# Tuning PH20C20S12O4F6 (P-1) to a chosen minimum optical phonon frequency by varying the pressure

Using the unnamed code with r2SCAN+D3(BJ), we search for the pressure at which PH20C20S12O4F6 (P-1) has a minimum optical phonon frequency of 55.3 cm⁻¹, to within 1.0 cm⁻¹. Runs can be done at 0, 1.5, 3 and 6 GPa, but not at any setting in between or beyond.

We start at 3 GPa and get 42.7 cm⁻¹. Since the result is too low and the direction is not yet known, we make a second run at 6 GPa. The result is 55.7 cm⁻¹. That falls close enough to 55.3 cm⁻¹, and the search is done.